The question is at which biaxial strain in the (0001) plane the mean nearest-neighbour distance of Ge2C3 (R3m) equals 1.7758 Å, to within 0.0007 Å. It is answered by rev-vdW-DF2 calculations carried out in VASP. Runs are available only at the following settings: -2.25, -1.5, -0.75 and 0 %.

The first run is made at 0 % and gives 1.7807 Å. The current result is too high. It is known that stretching a crystal usually moves its atoms apart. Accordingly, -1.5 % is chosen next. Result: 1.7737 Å. The last two results, joined by a straight line, put the target near -1.05 %. The run is made at -0.75 %, the closest available setting, and gives 1.7772 Å. The search ends without a setting that satisfies the tolerance. Adjacent settings -1.5 % and -0.75 % bracket the target of 1.7758 Å, but both miss it by more than the tolerance. -0.75 % comes closest, with 1.7772 Å. By linear interpolation, the target would be reached at about -1.05 %.